## A target shear modulus among crystals that contain arsenic

A shear modulus of 17.19 GPa, within 2.00 GPa, is wanted from one of 14 crystals that contain arsenic. Calculations with SevenNet-0 in SevenNet 0.13.0 test the candidates one after another. The mean nearest-neighbour distance of every candidate is known from earlier calculations. The table lists them.

| candidate | mean nearest-neighbour distance (Å) |
|---|---|
| Mg3As2 (P-3m1) | 2.69 |
| Al5GaAs2N4 (P31m) | 2.00 |
| In4AsP3 (Cm) | 2.58 |
| Al4BAs5 (Imm2) | 2.33 |
| AsPO4 (Cmcm) | 1.64 |
| As3N5 (Imm2) | 1.85 |
| Ta2V2Si4As3P (I4mm) | 2.54 |
| In2SbAs (P-4m2) | 2.75 |
| Os2As2O7 (Fd-3m) | 2.04 |
| Hf5As5O2 (C2/m) | 2.38 |
| Al6SbAs4P (Cm) | 2.45 |
| In6AsP5 (R3) | 2.58 |
| Zn2SiSnAs4 (Ama2) | 2.44 |
| Al6AsP5 (P3m1) | 2.39 |

Earlier results for crystals that contain arsenic link the two properties: a larger mean nearest-neighbour distance usually means a lower shear modulus. We use this to choose. We start with Al4BAs5, which gives 33.34 GPa. This lies above the target. We move to a larger mean nearest-neighbour distance and pick In4AsP3 (2.58 Å). It gives 25.85 GPa. We need to come down, so we choose In2SbAs, whose mean nearest-neighbour distance is larger, at 2.75 Å. This gives 13.12 GPa. A linear estimate from the last two points gives a mean nearest-neighbour distance of about 2.70 Å. Of those left, Mg3As2 comes nearest, with 2.69 Å. It gives 16.44 GPa. So this crystal is the one. The search took four runs.